Selecting from crystals of space group P-3m1 on the basis of minimum direct gap

Which of 15 crystals of space group P-3m1 has a minimum direct gap of 5.53 eV, within 0.10 eV? To answer this, the minimum direct gap is calculated candidate by candidate at the LDA level using VASP. For each candidate, the mean atomic mass is available in advance and is shown below.

| candidate | mean atomic mass (u) |
|---|---|
| Ca2CdO3 | 40 |
| K2PdC2 | 42 |
| Sc2Ge2O5 | 35 |
| ScAlCu2O4 | 33 |
| Ba2Bi2Se5 | 121 |
| AlGa2N3 | 35 |
| AlIn2N3 | 50 |
| WMoS4 | 68 |
| MgBe2N2 | 14 |
| LaSc2BiO6 | 53 |
| Ca5ZnO6 | 30 |
| Ce2HfO6 | 62 |
| LaLu2YO6 | 67 |
| Ga2TeSe | 87 |
| Ga2O3 | 37 |

For crystals of space group P-3m1, earlier data suggest that the minimum direct gap is mostly smaller where the mean atomic mass is higher, which is used to direct the search.

Ga2TeSe is calculated first and gives 0.35 eV.

The result is below the target, so Ca5ZnO6, with a lower mean atomic mass of 30 u, is calculated next and gives 3.56 eV.

As this falls short of the target, a crystal with a lower mean atomic mass is chosen next: MgBe2N2, with 14 u, which gives 5.46 eV.

This crystal thus satisfies the target, and the search ends after three runs in total.